Among 11 crystals of space group R-3m, we looked for one with a minimum direct gap of 4.12 eV, within 0.10 eV. The minimum direct gap was calculated with revPBE in FLEUR, candidate by candidate. The crystal structures had been relaxed with PBE before these calculations. The mean atomic mass was already known for every candidate. It is listed below.

| candidate | mean atomic mass (u) |
|---|---|
| TlSbTe2 | 145 |
| ScInN2 | 47 |
| AgBiS2 | 95 |
| AlCuO2 | 31 |
| Pb2TeSe | 155 |
| NaAlO2 | 20 |
| Pb2TeS | 144 |
| AlAgO2 | 42 |
| LuTlTe2 | 159 |
| Pb2SeS | 131 |
| AlAuO2 | 64 |

We relied on a trend seen in crystals of space group R-3m. Where the mean atomic mass was higher, the minimum direct gap was mostly smaller. The next candidate was picked on that basis. A first calculation on ScInN2 gave a minimum direct gap of 2.33 eV. This was too low. We picked NaAlO2, with a lower mean atomic mass of 20 u. The result was 4.91 eV. A straight line through the last two results put the target at a mean atomic mass of about 28 u. Of the crystals left, AlCuO2 came nearest, with 31 u. It gave 2.62 eV. The target window for mean atomic mass was set at 20 u to 31 u. It followed from the earlier results and the rule that guided the search. No candidate left untried had a mean atomic mass inside it. The nearest value was NaAlO2's, 4.91 eV. The search ended there.